## Pressure as a means of setting the volume per atom of ScB2 (P6/mmm)

The following runs, performed with PET-MAD-S 1.6 in UPET, seek the pressure that brings the volume per atom of ScB2 (P6/mmm) to 9.91 Å³, with a tolerance of 0.02 Å³. Calculations are available only at the following settings: 0, 1.5, 3 and 6 GPa.

Starting at 0 GPa, the value obtained is 10.05 Å³. So far the result is too high. It is known that pressure lowers the volume per atom. The search therefore moves to 3 GPa, which yields 9.86 Å³. The results at 0 GPa and 3 GPa bracket the target. A run at 1.5 GPa, which lies between them, yields 9.95 Å³. The target of 9.91 Å³ is not reached within the tolerance at any available setting. It falls between the values obtained at 1.5 GPa and 3 GPa, which are neighbours in the list of settings. The setting 1.5 GPa gives the nearest value, 9.95 Å³, and linear interpolation suggests about 2.2 GPa for the target.